# Finding a wanted band gap among crystals of four elements

The question is which of 10 crystals of four elements has a band gap of 2.103 eV, within 0.100 eV. I calculated the band gap for one candidate at a time, with BLYP in SIESTA. I took structures that had already been relaxed with PBEsol. This table lists the known mean atomic mass of every candidate.

| candidate | mean atomic mass (u) |
|---|---|
| MgZnIn4O8 (F-43m) | 48.4 |
| Sc2GaInO6 (P-6m2) | 37.0 |
| MnNi2PtMo4 (P4/mmm) | 93.9 |
| LaFe2AsN (Cmcm) | 67.9 |
| BaSrTi2O6 (Fm-3m) | 41.7 |
| SrRu2PbO6 (Fm-3m) | 59.3 |
| BaSrRu2O6 (Fm-3m) | 52.3 |
| Na4TlBrF4 (R-3m) | 45.2 |
| Y2PBrCl2 (Pmmm) | 59.9 |
| Sr2HfTiO6 (P4/mmm) | 49.8 |

The choice was guided by earlier results for crystals of four elements. In those, a higher mean atomic mass mostly came with a smaller band gap.

The search began with LaFe2AsN. That gives 0.000 eV.

That is too low. So the next candidate has a lower mean atomic mass: Sc2GaInO6, at 37.0 u. It gives 2.442 eV.

A straight line through the last two results puts the target at a mean atomic mass of about 41.3 u. BaSrTi2O6 comes nearest among those left, at 41.7 u. It gives 1.868 eV.

I stopped the search after three runs without a match. We were aiming for 2.103 eV. The results and the search rule put the wanted mean atomic mass between 37.0 u and 41.7 u. No candidate left untried has a mean atomic mass in that window. The closest was BaSrTi2O6, with 1.868 eV.